Searching films with (001) faces that contain oxygen for a target electron affinity

We seek, among 13 films with (001) faces that contain oxygen, a crystal whose electron affinity equals 4.9 eV to within 0.1 eV, calculating the electron affinity of each candidate in turn with VASP using LDA. The geometries entering these calculations stem from an earlier relaxation with PBE.

As a starting point, the band gap of every candidate is available from earlier calculations, and these values are given in the following table.

```
candidate     crystal structure                   film  band gap (eV)
BaO2(001)                I4/mmm                  3.5 Å           2.55
ScTaO4(001)                P2/c                  5.1 Å           2.81
ZrHfO4(001)              P2_1/c                  5.4 Å           3.38
TiO2(001)                  C2/m                  6.3 Å           2.37
Ga2O3(001)                 C2/m                 11.4 Å           0.91
WPbO4(001)               I4_1/a                 12.3 Å           3.23
HfO2(001)                  Pbca                 10.2 Å           3.48
ZrGeO4(001)              I4_1/a                 10.7 Å           3.53
ZrSiO4(001)              I4_1/a                  5.3 Å           4.02
ZrO2(001)                P2_1/c                  5.3 Å           3.80
SiGeO4(001)                P2_1                 21.4 Å           2.41
Ti3S2O4(001)                  –  9 Å, S at the surface           0.55
SiO2(001)              P4_12_12                  7.1 Å           3.42
```

The choice of candidates was guided by earlier results for films with (001) faces that contain oxygen, in which a larger band gap is mostly accompanied by a smaller electron affinity.

The first candidate is ZrO2(001), whose electron affinity comes out as 3.6 eV. Too low a result leads next to BaO2(001), whose band gap of 2.55 eV is smaller, and the calculation gives 2.1 eV. That BaO2(001) moves the result away from the target shows the limits of the rule of thumb, since the band gap is not all that counts. Since the target is undershot, the next candidate is Ti3S2O4(001), whose band gap is smaller at 0.55 eV, and it returns 5.8 eV. The linear estimate points to a band gap of about 1.04 eV, and among the crystals still available Ga2O3(001), at 0.91 eV, lies closest. It gives 6.2 eV. Contrary to the guiding rule, the result for Ga2O3(001) lies further from the target, so factors other than the band gap also play a part. Because the last value is too high, TiO2(001) is chosen next for its larger band gap of 2.37 eV, yielding 4.9 eV. This crystal is therefore the one that was sought, and the search ended there.